**Finding the biaxial strain in the (001) plane that gives Li4TiCO6 (C2) a target mean nearest-neighbour distance**

The question here is at which biaxial strain in the (001) plane the mean nearest-neighbour distance of Li4TiCO6 (C2) reaches 1.647 Å, within 0.001 Å. We answer it with PBEsol calculations in the unnamed code. The settings available for a run are -3, -2, -1 and 0 %, and nothing in between.

The first run, at 0 %, gives 1.660 Å.

The current result is too high. It is known that stretching a crystal usually moves its atoms apart, so the search continues with -1 %. This gives 1.656 Å.

A linear estimate from the last two runs suggests -3.2 %. The nearest setting on offer is -3 %, and it gives 1.647 Å.

This meets the target within the tolerance. The search took three runs in total.